**How I found the biaxial strain in the (0001) plane for a chosen in-plane stress in ZnGeN2 (R-3m)**

To find the biaxial strain in the (0001) plane that brings the in-plane stress of ZnGeN2 (R-3m) to 4.92 GPa (within 0.50 GPa), I ran a series of PBE+U calculations in VASP 6.6.1. Keep in mind that I can only compute at -1, -0.5, +0.5 and +1 %.

My first run was at -1 %, which gives -5.44 GPa. The current value is too low. I went to +0.5 % because more stretching needs more tensile stress, and that run returned 2.52 GPa. Fitting a straight line to the last two points puts the target near +0.95 %, so I ran the closest available setting, +1 %, and got 4.92 GPa. That falls inside the tolerance, and the search took three runs in total.